Calculations with rev-vdW-DF2, carried out in Quantum ESPRESSO, are used to find the pressure at which AuCl3 (P2_1/c) has a lattice parameter b of 10.75 Å, to within 0.02 Å. At settings other than 0, 0.5, 1, 1.5 and 2 GPa, no runs could be done.

Starting at 2 GPa, one obtains 10.72 Å.
The current result is too low, and pressure usually shortens the lattice parameters. This fixes the side on which the next setting is chosen. At 1.5 GPa the calculation gives 10.80 Å.
The target of 10.75 Å falls between the results for 1.5 GPa and 2 GPa, two adjacent settings, and outside the tolerance of both. The result for 2 GPa, 10.72 Å, is the closer. Connecting the two results by a straight line gives about 1.81 GPa as the point where the target is reached.